The task is to find the pressure that brings the lattice parameter a of Cd2TeS (R3m) to 4.329 Å within 0.003 Å. I use PBEsol in VASP 6.6.1 for each run. I can only carry out calculations at 0, 0.5, 1 and 1.5 GPa and at no other setting.

My first calculation is at 0 GPa, and the result is 4.353 Å. 0.5 GPa is the next setting I try, because the value is too high and pressure usually shortens the lattice parameters. It yields 4.338 Å. The straight line through the last two runs crosses the target at about 0.80 GPa. I therefore calculate at 1 GPa, the nearest setting, which yields 4.324 Å. Between the neighbouring settings 0.5 GPa and 1 GPa the result passes the target of 4.329 Å, but neither comes close enough. The nearest is 1 GPa at 4.324 Å. Interpolating linearly, I estimate the target would be reached at about 0.82 GPa.